Question: which biaxial strain in the (0001) plane gives Bi2Te2Se (R-3m) a maximum zone-centre phonon frequency without LO shift of 157.6 cm⁻¹, to within 0.6 cm⁻¹? Runs with VASP at the PBE+D3(BJ) level settle it. We can run at -4.5, -3, -1.5 and 0 % and at no other setting.

First result: 149.5 cm⁻¹, at 0 %. Since the first run was already at an end of the range and came out too low, all remaining settings lie on one side. -3 % is next and gives 157.8 cm⁻¹. This lies close enough to the target of 157.6 cm⁻¹, and the search is complete after two runs. Exactly 157.6 cm⁻¹ would follow at roughly -2.93 %, interpolated between runs.